Calculations with PBE in VASP are used to find the biaxial strain in the (001) plane at which Zr2TiPtSi4 (Pm) has a mean nearest-neighbour distance of 2.5349 Å, within 0.0010 Å. Only the settings -1, 0, +1 and +2 % are supported for runs.

A first calculation at 0 % gives 2.5212 Å. +2 % is chosen next because the value is too low and stretching a crystal usually moves its atoms apart. The calculation returns 2.5351 Å. With this result inside the tolerance, the workflow finishes after two runs. Between the runs, interpolation gives about +1.97 % for exactly 2.5349 Å.